## Selecting a crystal from crystals with the antifluorite structure by its linear thermal expansion coefficient at 300 K

Which of 10 crystals with the antifluorite structure has a linear thermal expansion coefficient at 300 K of 24.91 ×10⁻⁶/K, within 0.70 ×10⁻⁶/K? We calculate the linear thermal expansion coefficient at 300 K one candidate at a time with PBE in Quantum ESPRESSO.

The candidates and their shear moduli, known from earlier calculations, are listed below.

| candidate | shear modulus (GPa) |
|---|---|
| Rb2S | 7.5 |
| Li2Te | 18.6 |
| Na2O | 30.1 |
| Ca2Si | 24.8 |
| Mg2Si | 45.6 |
| Li2S | 33.1 |
| Na2S | 17.9 |
| Li2Se | 26.4 |
| K2O | 12.7 |
| Rb2Te | 5.5 |

Earlier results for crystals with the antifluorite structure show that those with a higher shear modulus mostly have a smaller linear thermal expansion coefficient at 300 K, and this guided the choice of candidates.

1. The first candidate is Ca2Si, whose linear thermal expansion coefficient at 300 K comes out as 14.30 ×10⁻⁶/K.
2. To raise the result, we choose a crystal with a lower shear modulus, Rb2Te at 5.5 GPa, which gives 30.63 ×10⁻⁶/K.
3. A linear estimate from the last two results places the target near a shear modulus of 12.3 GPa, so we take K2O, the closest remaining candidate at 12.7 GPa, which yields 35.12 ×10⁻⁶/K.
4. With K2O, the result moves away from the target despite the rule of thumb, so the shear modulus is not the only factor. The search goes on. With the result too high, the search moves to Li2Te, whose shear modulus of 18.6 GPa is higher, and obtains 25.56 ×10⁻⁶/K.

This crystal therefore meets the target of 24.91 ×10⁻⁶/K, which completes the search after four runs.